Aim: find which of 11 crystals that contain gallium reaches a shear modulus of 70.62 GPa, give or take 2.00 GPa. Method MACE-MPA-0, program MACE 0.3.16, one crystal at a time.

From earlier calculations I already have the formation energy of each candidate:

| candidate | structure | formation energy (eV/atom) |
|---|---|---|
| La2MnGa6 | Fm-3m | -0.5887 |
| Al4GaBiAs4 | R3m | -0.3398 |
| MgMn2GaNi4 | R-3m | -0.2123 |
| AlGa4Sb5 | Imm2 | -0.1652 |
| Nd2AlGaO6 | R-3 | -3.0931 |
| AlGa5As6 | C222 | -0.3749 |
| ScNbGa2 | Pmmm | -0.4178 |
| GaTlP2 | R3m | -0.0722 |
| GaInO3 | R-3 | -1.8354 |
| ZnGaIn3CdO8 | R3m | -1.6693 |
| Al4GaSb5 | R3m | -0.1681 |

Among crystals that contain gallium, a higher formation energy has mostly gone with a lower shear modulus in earlier results, so I let the formation energy guide my choice. I begin with MgMn2GaNi4 and get 43.37 GPa. Since the value is too low, I pick ZnGaIn3CdO8, whose formation energy is lower at -1.6693 eV/atom. Result: 49.21 GPa. Too low, so next a crystal with a lower formation energy: Nd2AlGaO6, at -3.0931 eV/atom. It gives 91.28 GPa. The result is too high. Next is GaInO3, with a formation energy of -1.8354 eV/atom, which is higher. It gives 71.67 GPa. It matches 70.62 GPa within the tolerance, so this is the crystal I wanted.